Runs with PBE in Quantum ESPRESSO were carried out on TaC (rock salt) to find the biaxial strain in the (001) plane that gives a density of 14.497 g/cm³, within 0.030 g/cm³. Calculations can be carried out only at the following settings: -2.4, -1.6, -0.8 and 0 %.

A first run was made at 0 %, giving 14.306 g/cm³. The result so far is too low. Given that stretching a crystal usually lowers its density, the appropriate next setting is -0.8 %, and the value obtained with it is 14.484 g/cm³. The value is accepted, since it falls within the tolerance of the target. The search ends after two runs.